The aim is to find which of 10 crystals that contain zinc has a formation energy of -1.76 eV/atom, within 0.06 eV/atom. The formation energy is calculated for one candidate at a time with PBEsol in VASP.

The following table gives the known mean atomic mass of each candidate.

| candidate | structure | mean atomic mass (u) |
|---|---|---|
| Zn2CuO3 | I4/mmm | 40.38 |
| ZnSnO2 | I4_1/amd | 54.02 |
| Zn3CdS4 | P3m1 | 54.60 |
| MgZn4O5 | Imm2 | 36.58 |
| CaZnO2 | I4_1/amd | 34.36 |
| ZnPbSeS | P3m1 | 95.90 |
| ZnGa2S4 | Ama2 | 47.58 |
| CaZn2SbP | P3m1 | 64.71 |
| Mn2ZnAl | P4/mmm | 50.56 |
| Zn2Hg2P2BrCl | P3m1 | 88.66 |

The choice was guided by earlier results for crystals that contain zinc, among which those with a higher mean atomic mass mostly also have a higher formation energy.

The first calculation, for Zn2CuO3, gives -1.07 eV/atom. The value lies above the target. The next candidate, CaZnO2, has a lower mean atomic mass of 34.36 u and gives -2.20 eV/atom. A straight line through the last two results suggests a mean atomic mass near 36.70 u. Of those remaining, MgZn4O5 (36.58 u) is closest, and it gives -1.73 eV/atom. The search stopped here, since this crystal gives the required value within the tolerance.